**Searching among crystals of space group Pmn2_1 for a given minimum direct gap**

Among 13 crystals of space group Pmn2_1, one is sought whose minimum direct gap equals 2.76 eV to within 0.20 eV. Candidates are calculated one by one with r2SCAN in VASP. Prior to the calculations, each structure was relaxed using PBEsol. The table gives the known mean atomic mass for every candidate.

```
candidate  mean atomic mass (u)
AlBN2                        16
FeTeS                        72
TiSiO4                       23
SnSiO4                       35
CdSeO4                       43
Sn2SeS                       87
SiGeO4                       27
HfTiO4                       48
RbNaLi2O2                    26
KAsF4                        32
LiBiTeSe                    106
ZrTiO4                       34
In2PBr                       85
```

Previous results for crystals of space group Pmn2_1 relate the two properties. Those with a higher mean atomic mass mostly have a smaller minimum direct gap, and this directs the choice.

The search starts with LiBiTeSe, which gives 1.22 eV. This is too low, so a crystal with a lower mean atomic mass is next: In2PBr, with 85 u. It gives 1.52 eV. Since the value is too low, the search moves to a lower mean atomic mass. FeTeS, with 72 u, gives 0.82 eV. FeTeS does not follow the expected trend, since its result lies further from the target. The mean atomic mass is not the only influence. The search is continued. A value below the target calls for a lower mean atomic mass. The choice is SnSiO4, whose mean atomic mass is 35 u, and its result is 2.73 eV. This is the crystal sought. The search ends after four runs.